# Target mean nearest-neighbour distance among crystals of space group Cmcm

Target: a mean nearest-neighbour distance of 2.211 Å ± 0.020 Å, sought among 13 crystals of space group Cmcm. Each candidate is a separate rigid-ion Morse calculation in LAMMPS.

The mean atomic mass of each candidate is already known and is listed below.

| candidate | mean atomic mass (u) |
|---|---|
| MgCr2O4 | 27 |
| BaSrZr2O6 | 50 |
| SrZrO3 | 45 |
| Li4SnO4 | 23 |
| BaCaZr2O6 | 46 |
| Li4SiO4 | 13 |
| CaZrO3 | 36 |
| CaTiO3 | 27 |
| NiO | 37 |
| TiSiO4 | 23 |
| Li4GeO4 | 18 |
| MgZr2O5 | 36 |
| Li4TiO4 | 16 |

Earlier results for crystals of space group Cmcm show that those with a higher mean atomic mass mostly have a larger mean nearest-neighbour distance, and this guided the choice of candidates.

The first candidate is MgCr2O4, with a mean nearest-neighbour distance of 1.985 Å. With the result too low, the next choice is BaCaZr2O6, which has a higher mean atomic mass (46 u). The calculation gives 2.196 Å. The search ends with this crystal, whose result is within the tolerance.